The pressure is adjusted until the mean nearest-neighbour distance of MgZn3Se2S2 (P3m1) lies within 0.01 Å of 2.35 Å. Each run uses PBE+D3(BJ) as implemented in VASP. The calculations are available only at the following settings: 0, 2, 4 and 8 GPa.

A first calculation is made at 0 GPa. It yields 2.38 Å.

The value obtained so far was too high. It is known that pressure usually brings the atoms closer together. The next run therefore used 4 GPa, on the side this points to. It gave 2.33 Å.

Following a straight line through the two latest results, the target should lie near 2.4 GPa. The run is made at 2 GPa and yields 2.35 Å.

This value is within the tolerance. The search ends after three runs.